Among films with (001) faces, a crystal with a given ionisation energy

To find which of 12 films with (001) faces reaches an ionisation energy of 5.714 eV within 0.200 eV, calculations with PBE in CP2K 2026.2 are made candidate by candidate. Before these calculations, the structures were relaxed with another method, r2SCAN. Values of the band gap for all candidates are available from earlier calculations and appear below.

```
candidate	crystal structure	film	band gap (eV)
Sc2AlN3(001)	C2/m	5.9 Å	1.784
Li2TiF6(001)	P4_2/mnm	9.1 Å	4.616
Al2Si2O7(001)	C2/c	8.8 Å	4.681
Ag2CO3(001)	P2_1/m	9.8 Å	1.105
YN(001)	rock salt	12.3 Å	0.199
GeO2(001)	P4_12_12	14.4 Å	2.184
GeSnO4(001)	I4_1/a	8.0 Å	1.339
Mg4Zn3O7(001)	C2/m	13.4 Å	1.783
CsI3(001)	Pnma	5.2 Å	2.012
MgC2(001)	I4/mmm	16.9 Å	2.063
RbCl(001)	rock salt	6.7 Å	4.786
Ag4WO4(001)	I4/mmm	7.3 Å	0.157
```

Among films with (001) faces, a larger band gap has mostly gone with a higher ionisation energy in earlier results, and this guides the search. The search starts with Al2Si2O7(001), which gives 6.611 eV. Too high a result calls for a smaller band gap, and Li2TiF6(001), with 4.616 eV, gives 8.351 eV. Here the rule of thumb fails: Li2TiF6(001) moved the result away from the target, and the band gap is clearly not all that counts. The search proceeds. With the result above the target, CsI3(001) is chosen for its smaller band gap of 2.012 eV. It gives 5.750 eV. Since this is within the tolerance of the target value, this crystal is the one that was looked for, found after three runs.